Selecting from crystals of space group P3m1 that contain sulfur a crystal of given band gap

Among 9 crystals of space group P3m1 that contain sulfur, we seek one whose band gap is 2.291 eV within 0.060 eV, calculating candidates one by one with WC in SIESTA 5.4.2. The calculations start from structures that had been relaxed with PBE. The following table lists the known mean atomic mass of all candidates.

```
candidate  mean atomic mass (u)
Mg3HgSeS3                  56.1
Zn2CdSeS2                  64.4
MgZn3S4                    43.6
InCuSeS                    72.3
CaBe2CS                    20.4
Zn2HgSeS2                  79.1
Zn2PbSeS2                  80.2
ZnCuSeS                    60.0
Mg3TeSeS                   51.9
```

Among crystals of space group P3m1 that contain sulfur, a higher mean atomic mass has generally gone together with a smaller band gap in earlier results. The search makes use of this. The calculation for Mg3HgSeS3, the first candidate, yields 1.312 eV. To raise the result, a candidate with a lower mean atomic mass is needed, and MgZn3S4 (43.6 u) is calculated next, giving 2.255 eV. As the value lies within the tolerance of the target, this crystal is the one sought, found after two runs.